Which of 8 crystals of the WC type that contain silver has a product of resistivity and mean free path of 10.457 ×10⁻¹⁶ Ω m², within 0.100 ×10⁻¹⁶ Ω m²? The product of resistivity and mean free path is calculated with PBEsol in the unnamed code, one candidate at a time.

The volume per atom of each candidate is known from earlier calculations and is listed below.

| candidate | volume per atom (Å³) |
|---|---|
| AgPt | 15.67 |
| AgPd | 15.51 |
| InAg | 19.91 |
| LiAg | 15.77 |
| CuAg | 14.22 |
| AgIr | 15.22 |
| GaAg | 16.54 |
| AgSb | 22.09 |

Earlier results for crystals of the WC type that contain silver show that those with a larger volume per atom mostly have a larger product of resistivity and mean free path. This guides the choice. For the first candidate, InAg, the calculated product of resistivity and mean free path is 11.340 ×10⁻¹⁶ Ω m². The result exceeds the target. The next candidate should have a smaller volume per atom, and GaAg, at 16.54 Å³, is chosen. It yields 10.432 ×10⁻¹⁶ Ω m². This is the crystal sought. The search ends after two runs.